Finding the biaxial strain in the (0001) plane that gives WMoS4 (R3m) a chosen strain normal to the plane

For WMoS4 (R3m), we want the biaxial strain in the (0001) plane that gives a strain normal to the plane of 0.7 % within 0.1 %. Calculations with PBE+D3(BJ) in VASP settle this. Runs are possible only at the following settings: -2.4, -1.2, +1.2 and +2.4 %.

We start at +1.2 % and obtain −0.6 %. Because a crystal that is stretched in a plane usually gets thinner across it, a value that is too low calls for −2.4 % next. This run gives 1.3 %.

A straight line through the last two runs reaches the target at about −1.3 %. The nearest available setting is −1.2 %, which gives 0.6 %. That is within the tolerance, which ends the search after three runs.